The question is this. At what biaxial strain in the (11-20) plane does the minimum direct gap of ZnS (P6_3mc) reach 1.79 eV, within 0.02 eV? We answer it with PBEsol calculations in GPAW. We can only run the calculations at -2.4, -1.2, 0, +1.2 and +2.4 %.

At 0 %, the starting point, the value is 2.09 eV. That is too high. One run cannot show which way to go, so we try a second setting, at +1.2 %. It gives 1.95 eV. A linear estimate from the last two points puts the target near +2.6 %. We run at +2.4 %, the closest setting on offer, and get 1.80 eV. This is within the tolerance, so the search ends.